We search among 8 films that contain gallium for one with a surface energy of 0.97 J/m² within 0.01 J/m², computing one candidate at a time with PBE in VASP.

We take the mean nearest-neighbour distance of each candidate from earlier calculations and collect it in the table below.

```
candidate          crystal structure    film  mean nearest-neighbour distance (Å)
GaAs(110)                zinc blende  14.3 Å                               2.4760
GaInCu2O4(11-20)               P-3m1   4.8 Å                               1.8841
Al2GaP3(010)                    Imm2   5.8 Å                               2.3563
Ga4InSb5(11-20)                  R3m   6.7 Å                               2.7052
Al4GaSbAs4(11-20)                R3m   8.3 Å                               2.4862
Al5GaSb6(010)                     Cm  13.2 Å                               2.6860
Ga4InAs5(100)                   Imm2   6.2 Å                               2.4985
LiGaAg2(110)                 Heusler   9.0 Å                               2.7212
```

Among films that contain gallium, a larger mean nearest-neighbour distance has mostly gone together with a lower surface energy in earlier results, and the search makes use of this.

1. The first candidate is Ga4InSb5(11-20), and its surface energy comes out as 0.43 J/m².
2. The result lies below the target. We move to a smaller mean nearest-neighbour distance and choose Al2GaP3(010) (2.3563 Å), which yields 0.97 J/m².

That is within the tolerance, so the search has found its crystal.